We sought the strain along [111] under uniaxial stress at which the mean nearest-neighbour distance of BP (zinc blende) reaches 1.9563 Å, within 0.0007 Å. The mean nearest-neighbour distance was calculated with PBEsol in Quantum ESPRESSO. Only -0.75, 0, +0.75 and +1.5 % are available as settings for the runs.

We started at +0.75 %. This gives 1.9580 Å. It is known that stretching a crystal usually moves its atoms apart. The result so far was too high, so the next setting was -0.75 %. This gave 1.9458 Å.

Between -0.75 % and +0.75 % the result crosses the target, so the next setting is 0 %. It gives 1.9563 Å. The result is close enough to 1.9563 Å, so no further runs were needed.

The table summarizes the runs described above in chronological order.

```
strain (%)  mean nearest-neighbour distance (Å)
0.75                                     1.9580
-0.75                                    1.9458
0                                        1.9563
```